Finding the pressure at which YNbO4 (P-4m2) reaches a target density

Here the task is to find which pressure gives YNbO4 (P-4m2) a density of 6.166 g/cm³, within 0.010 g/cm³, and PBEsol calculations in the unnamed plane-wave code do the work. What we have to work with is a fixed set of settings, namely 0, 2, 4 and 6 GPa.

Beginning at 6 GPa, the result is 6.230 g/cm³. The value so far is too high, and since pressure raises the density, the next setting to try is 2 GPa, which gives 6.104 g/cm³.

Drawing a straight line through the last two points puts the target near 4.0 GPa, so we go to 4 GPa, the closest available setting, and get 6.168 g/cm³. That is close enough, and with three runs made the search is finished.